This section searches 13 crystals of four elements for one whose minimum direct gap equals 3.3 eV, allowing a deviation of 0.1 eV. Each candidate is calculated separately in GPAW with PBEsol+SOC. Structural relaxation had been carried out beforehand with r2SCAN, and the resulting structures were used without further change.

For all candidates, the mean atomic mass is known in advance and is given below.

| candidate | structure | mean atomic mass (u) |
|---|---|---|
| AlAgSiS4 | I-4 | 42 |
| Ga2BSbAs2 | P3m1 | 70 |
| YScGa2N4 | I-4 | 41 |
| KAs4ClO6 | P6/mmm | 39 |
| YGa2InN4 | I-4 | 50 |
| AlGaInAs3 | Imm2 | 73 |
| Al3GaAs2P2 | Pm | 45 |
| Al6GaAs6P | Cm | 51 |
| ScAl2GaO6 | P-3m1 | 26 |
| KAs4BrO6 | P6/mmm | 43 |
| AlIn2AsP2 | P3m1 | 66 |
| KAs4IO6 | P6/mmm | 47 |
| LiAuH2S2 | Pm | 45 |

As earlier results for crystals of four elements show, those with a higher mean atomic mass mostly have a smaller minimum direct gap, and this relationship informs the order in which candidates are examined.

As the first candidate, Al6GaAs6P is calculated, yielding a minimum direct gap of 1.5 eV. Since the result falls short of the target, the next candidate is chosen with a lower mean atomic mass. This is KAs4ClO6, with a mean atomic mass of 39 u, and its calculation yields 3.3 eV. The deviation from the target lies within the tolerance. This crystal is accordingly the one sought, found after two runs.